Search over strain along [010] under uniaxial stress for MgSnO2 (Imma). Target minimum direct gap: 1.717 eV ± 0.004 eV. Method LDA, program VASP. The crystal structures used here had been relaxed with PBE+D3(BJ). We can compute at 0, +0.5, +1 and +1.5 %, and at no setting in between.

The first calculation, at 0 %, returns 1.775 eV. Run one sat at the edge of the available settings and came out too high. With one side left to search, +0.5 % is next. Result: 1.747 eV.

The last two runs put the target at about +1.04 % on a straight line. The closest setting, +1 %, gives 1.717 eV. That meets the target of 1.717 eV within tolerance. Search closed after three runs.